Which of 16 crystals that contain sulfur has a density of 4.3 g/cm³, within 0.2 g/cm³? The density is calculated with LDA in SIESTA 5.4.2, one candidate at a time.

The mean atomic mass is already known for each candidate and is listed in the following table.

| candidate | mean atomic mass (u) |
|---|---|
| VS (NiAs type) | 41.5 |
| Ca2SeS (P-6m2) | 47.8 |
| Cd2SnPb2S5 (R3m) | 91.8 |
| Mg5CdSe4S2 (Cm) | 51.2 |
| BaSnSO6 (F-43m) | 42.7 |
| GaIn2S4 (P3m1) | 61.1 |
| Cd2Sn2Se3S (Pm) | 91.4 |
| WMoTe3S (Imm2) | 115.8 |
| LiTaS3 (Amm2) | 56.8 |
| NbMoSe2S2 (P3m1) | 68.5 |
| MgZnAl4S8 (F-43m) | 32.4 |
| GeBiSbS4 (R3m) | 75.9 |
| CdHg2S3 (P3m1) | 101.6 |
| HfSnSe2S2 (Cm) | 86.5 |
| Cd6Te4SeS (Cm) | 108.0 |
| Mg4Se3S (P-6m2) | 45.8 |

In crystals that contain sulfur, as earlier calculations show, a higher mean atomic mass mostly coincides with a higher density. The search takes this tendency as its guide.

1. The search starts with Cd6Te4SeS, which gives 5.8 g/cm³.
2. Too high, then. Moving to a lower mean atomic mass leads to HfSnSe2S2 (86.5 u), for which the calculation returns 6.2 g/cm³.
3. Here the rule of thumb fails: HfSnSe2S2 moves the result away from the target, showing that the mean atomic mass does not tell the whole story. The search carries on. With the value above the target, LiTaS3 is chosen for its lower mean atomic mass of 56.8 u. Its result is 4.4 g/cm³.

With this value close to 4.3 g/cm³, the search has found its crystal after three runs.